Here we search 11 crystals that contain copper for a maximum zone-centre phonon frequency without LO shift of 636 cm⁻¹, to within 20 cm⁻¹. Each candidate is calculated in turn with HSE06, using the unnamed plane-wave code. Here is the mean nearest-neighbour distance for each candidate, taken from earlier calculations.

```
candidate      structure  mean nearest-neighbour distance (Å)
MgCu2SiSe2S2        Fmm2                                2.267
Cu2Ag             P4/nmm                                2.539
Cu2O               Pn-3m                                1.854
Al5Cu               C2/m                                2.770
BaCu2O2         I4_1/amd                                1.993
Ti5Cu3            P4/mmm                                2.709
CoCu3         Cu3Au type                                2.585
In7CuAu4           P-43m                                2.798
Al2CuRh3          P4/mmm                                2.532
AlCu2BS4             I-4                                2.074
MnCu2SiS4         Pmn2_1                                2.219
```

For crystals that contain copper, earlier data suggest the mean nearest-neighbour distance and the maximum zone-centre phonon frequency without LO shift mostly move in opposite directions: a larger mean nearest-neighbour distance usually means a lower maximum zone-centre phonon frequency without LO shift. This steers the search. We start with In7CuAu4. Its maximum zone-centre phonon frequency without LO shift comes out at 159 cm⁻¹. The result is below the target. Moving to a smaller mean nearest-neighbour distance, we try Cu2O (1.854 Å), which gives 627 cm⁻¹. That is a match, which ends the search after two runs.